Which pressure gives Al3CoCu2 (Fmm2) a lattice parameter b of 8.976 Å within 0.010 Å? Runs with PBE in SIESTA answer this. Of all settings, only 0, 2.5, 5 and 10 GPa can be used for runs.

At 0 GPa the value is 9.120 Å. It is known that pressure usually shortens the lattice parameters. With the value too high, this favours 5 GPa, which gives 8.982 Å. The search is complete after two runs, as this result lies within tolerance.